# Strain normal to the plane of W3MoO12 (P4/mmm) as a function of biaxial strain in the (110) plane: locating a target value

Using SevenNet 0.13.0 with SevenNet-0, a series of runs is made to locate the biaxial strain in the (110) plane at which the strain normal to the plane of W3MoO12 (P4/mmm) matches 1.6 % to within 0.2 %. The available runs are restricted to -2.4, -1.2, +1.2 and +2.4 %.

A first calculation at +1.2 % returns -0.9 %. It is known that a crystal that is stretched in a plane usually gets thinner across it. With the present value too low, the search therefore moves to -2.4 %, which returns 1.9 %. Since the target falls between the values at -2.4 % and +1.2 %, a run at -1.2 %, which sits between them, comes next. This gives 1.0 %. The search ends without a match. Settings -2.4 % and -1.2 % are neighbours, and their results bracket the target of 1.6 %, yet both fall outside the tolerance. Of the two, -2.4 % comes closest, with 1.9 %, and linear interpolation puts the target at roughly -2.0 %.